# Searching crystals of space group R-3m for a target band gap

This section searches 11 crystals of space group R-3m for a band gap of 0.419 eV, with a tolerance of 0.100 eV. Each candidate is calculated in turn with r2SCAN+D3(BJ) using VASP. The geometries had been optimized with PBE prior to the calculations reported here.

For all candidates, the mean atomic mass is already available, as listed below.

| candidate | mean atomic mass (u) |
|---|---|
| Li4BrCl3 | 26.8 |
| Li4Cd2SnPb | 72.3 |
| Ga3AlN4 | 36.5 |
| CsAgF2 | 69.7 |
| Li4AgCl5 | 31.3 |
| InCu | 89.2 |
| CuAg3Br2Cl2 | 77.2 |
| AlCuO2 | 30.6 |
| InCuO2 | 52.6 |
| AlCu | 45.3 |
| CsCuF2 | 58.6 |

Among crystals of space group R-3m, a higher mean atomic mass mostly goes with a smaller value of band gap, according to earlier results. The search makes use of this.

The search starts with CsAgF2, whose band gap comes out as 2.438 eV. Too high a value calls for a higher mean atomic mass, so InCu (89.2 u) follows. It gives 0.000 eV. The result lies below the target. The search therefore moves to CuAg3Br2Cl2, whose mean atomic mass is lower at 77.2 u, and obtains 0.430 eV. With this result the search for a crystal matching 0.419 eV is complete.